## Searching crystals with the wurtzite structure for a given volume per atom

Take 15 crystals with the wurtzite structure. We're looking for a volume per atom of 33.8 Å³, to within 1.0 Å³. We compute one candidate at a time, with PBE in the unnamed code. We don't have to calculate the mean atomic mass. It's already known for every candidate:

| candidate | mean atomic mass (u) |
|---|---|
| BAs | 42.87 |
| HgTe | 164.09 |
| CaO | 28.04 |
| ZrC | 51.62 |
| CdSe | 95.69 |
| GaAs | 72.32 |
| PtP | 113.03 |
| CuO | 39.77 |
| PtTe | 161.34 |
| AsF | 46.96 |
| BeS | 20.54 |
| CoO | 37.47 |
| GaP | 50.35 |
| KSr | 63.36 |
| SiPb | 117.64 |

Here is a useful trend. Among crystals with the wurtzite structure, when the mean atomic mass is higher, the volume per atom is mostly larger too. Earlier results show this. We follow it. For ZrC, the volume per atom is 15.4 Å³. That's our starting point. That's below the target. We go for a higher mean atomic mass: PtP, with 113.03 u. Result: 19.3 Å³. The value is too low, so we move to a higher mean atomic mass. We take PtTe (161.34 u) and get 27.2 Å³. Too low. So next we want a higher mean atomic mass. That's HgTe, at 164.09 u. It gives 36.9 Å³. That was four runs in total. Put the results next to the search rule and we get a window for the mean atomic mass, from 161.34 u to 164.09 u. None of the untried crystals fits in that window. The nearest value we saw was for HgTe: 36.9 Å³.